# Finding a crystal with a given mean nearest-neighbour distance among crystals that contain palladium

We look for a crystal with a mean nearest-neighbour distance of 2.66 Å, within 0.01 Å, among 11 crystals that contain palladium. Each candidate is calculated separately with PET-OMat-S, using UPET.

For all candidates, the mean atomic mass is known in advance, as shown below.

| candidate | mean atomic mass (u) |
|---|---|
| MnCo2Ni4Pd (Pmm2) | 64 |
| In3Au2Pd (R3m) | 141 |
| NiPd2PtSi2 (P3m1) | 87 |
| Eu2AlPd2 (Fdd2) | 109 |
| Cu3Pd3Sn2 (R-3m) | 93 |
| SrZnPdSi2 (I-4m2) | 63 |
| InAuPd2 (P3m1) | 131 |
| Al4CuPd (P4/mmm) | 46 |
| NiPd2IrSi2 (P3m1) | 87 |
| BaPd2Sb2 (P4/mmm) | 119 |
| Ni7Pd2Sn3 (P3m1) | 82 |

In earlier results for crystals that contain palladium, candidates with a higher mean atomic mass have mostly had a larger mean nearest-neighbour distance. This is used here to narrow the choice.

1. The first calculation, for Ni7Pd2Sn3, yields a mean nearest-neighbour distance of 2.55 Å.
2. The result lies below the target, so the next choice is Eu2AlPd2, with a higher mean atomic mass of 109 u. This gives 2.79 Å.
3. A straight line through the last two results puts the target at a mean atomic mass of about 94 u. Of the candidates left, Cu3Pd3Sn2 (93 u) comes nearest, and it gave 2.66 Å.

This crystal meets the requirement, and the search is complete after three runs.